Screening crystals of three elements for a given minimum direct gap

This search runs through 8 crystals of three elements one at a time, calculating the minimum direct gap with PBEsol in CP2K, until one gives 2.014 eV within 0.030 eV. Previous calculations provide the following mean nearest-neighbour distance for the candidates.

```
candidate  structure  mean nearest-neighbour distance (Å)
MgZnTe2        P-4m2                               2.7016
TaAgO3         Fd-3m                               2.0964
NbNO5         P4/nmm                               1.4837
MgWO4       I4_1/amd                               1.8241
ScAlN2         P-3m1                               2.1311
BaWS4         I4_1/a                               2.3690
Ca3SeO2        P-3m1                               2.5284
WSnO5             Cc                               1.8766
```

Previous results on crystals of three elements indicate that the minimum direct gap is mostly smaller when the mean nearest-neighbour distance is larger. This trend directs the search.

For ScAlN2, the first candidate, the minimum direct gap is 1.306 eV. The result falls short of the target. Next comes WSnO5, whose mean nearest-neighbour distance is smaller at 1.8766 Å. Result: 1.791 eV. By a linear estimate, the target corresponds to a mean nearest-neighbour distance of about 1.7596 Å. Among the remaining crystals, MgWO4 at 1.8241 Å is closest. It gives 4.670 eV. Total: three runs. Expected mean nearest-neighbour distance of the wanted crystal, from the data and the guiding rule: 1.8241 Å to 1.8766 Å. No untried candidate lies within these bounds, so the search closes here. The closest result was that of WSnO5, with 1.791 eV.